## Screening crystals that contain gallium by band gap

Here the search runs over crystals, not settings: 12 crystals that contain gallium, each calculated in turn with PBE+D3 in GPAW 26.7.0, until one has a band gap of 1.12 eV within 0.06 eV.

Here is the mean nearest-neighbour distance of each candidate, as found in earlier calculations.

```
candidate	structure	mean nearest-neighbour distance (Å)
Al2GaAs3	I-4m2	2.47
Ga3SbP2	P3m1	2.43
GaAs	wurtzite	2.48
GaTe	P6_3mc	2.57
GaN	zinc blende	1.98
GaAlP2	P3m1	2.38
GaInSeS	R3m	2.51
Ga3InP4	P-43m	2.42
GaInSb2	P-4m2	2.73
GaInAs2	P-4m2	2.54
GaP	R-3m	2.31
AlGaAsP	Pmc2_1	2.40
```

Earlier results show a rule for crystals that contain gallium: if the mean nearest-neighbour distance is larger, the band gap is mostly smaller. The choice follows this rule.

1. First comes GaInSb2: 0.00 eV.
2. This lies below the target. A crystal with a smaller mean nearest-neighbour distance comes next, namely GaAlP2 (2.38 Å), and the result is 1.58 eV.
3. Fitting a straight line to the last two points suggests a mean nearest-neighbour distance of about 2.48 Å. The candidate closest to that is GaAs (2.48 Å): 0.29 eV.
4. The last two results give a linear estimate of about 2.42 Å for the mean nearest-neighbour distance. Of the remaining crystals, Ga3InP4, at 2.42 Å, is nearest, and it gives 1.13 eV.

Ga3InP4 gives 1.13 eV, close enough to 1.12 eV, so the search ends here after four runs.